Search over pressure for the density of ScS (rock salt)

The question was at which pressure the density of ScS (rock salt) reached 3.664 g/cm³, within 0.020 g/cm³. It was answered with PBE calculations in CP2K 2026.2. Runs were available for 0, 2.5, 5 and 7.5 GPa, and only for these.

At 5 GPa, the starting point, the result was 3.791 g/cm³. 2.5 GPa was run next and gave 3.713 g/cm³. It lay on the side indicated by physics, since pressure raises the density and the value so far had been too high. Taking a straight line through the previous two runs, the target lay at about 0.9 GPa. 0 GPa was the nearest setting available and gave 3.630 g/cm³. No setting met the tolerance. The target of 3.664 g/cm³ lay between the results for the neighbouring settings 0 GPa and 2.5 GPa, but neither was close enough. The closest was 0 GPa, with 3.630 g/cm³, and a straight line between the two results reached the target at about 1.0 GPa.

All runs are collected in the table below, in the sequence in which they were performed.

| pressure (GPa) | density (g/cm³) |
|---|---|
| 5 | 3.791 |
| 2.5 | 3.713 |
| 0 | 3.630 |